The task is to find the biaxial strain in the (0001) plane at which HfSeS (P3m1) has a band gap of 1.433 eV, within 0.030 eV. Calculations with G0W0@LDA, run in ABINIT, provide the answer. All geometries had first been relaxed with PBE+D3(BJ), a different method from the one used here. The available runs cover -1.5, 0, +1.5 and +3 % and nothing in between.

The search opens at 0 %, where the result is 1.111 eV.

To see which way the value moves after a first result that is too low, we add a run at +3 % and obtain 1.446 eV. The value meets the target of 1.433 eV within the tolerance. The search is complete after two runs.